The task: find, among 13 crystals that contain arsenic, one with a bulk modulus of 87.2 GPa, to within 3.0 GPa. Each candidate is calculated separately with MACE-MPA-0 in MACE 0.3.16.

We already know the mean nearest-neighbour distance of every candidate from earlier calculations. Here they are.

| candidate | mean nearest-neighbour distance (Å) |
|---|---|
| Al2Ga3AsP4 (Cm) | 2.39 |
| Al2Ga6As7P (Cm) | 2.45 |
| GaIn3SbAs3 (Amm2) | 2.65 |
| Al2InBSb2As2 (Pmm2) | 2.41 |
| KAs2 (cubic Laves) | 3.12 |
| Ba2BiAsO6 (Fm-3m) | 2.16 |
| Al8Sb4AsP3 (R3m) | 2.46 |
| Ta3AsP2 (Cm) | 2.52 |
| Ga5Sb2AsN2 (C2) | 2.19 |
| Ga4Sb3As (P-43m) | 2.59 |
| AlIn2As3 (I-4m2) | 2.59 |
| Al2Ga3As3N2 (R3m) | 2.19 |
| Ga3SbAs2 (P3m1) | 2.52 |

Among crystals that contain arsenic, earlier results link mean nearest-neighbour distance and bulk modulus: those with a larger mean nearest-neighbour distance mostly have a lower bulk modulus. This helps us pick.

The search begins with Ga4Sb3As, which gives 49.6 GPa. This is too low. So the next crystal should have a smaller mean nearest-neighbour distance. We take Al2Ga3AsP4, with mean nearest-neighbour distance 2.39 Å. It gives 85.3 GPa. So this is the crystal we were looking for.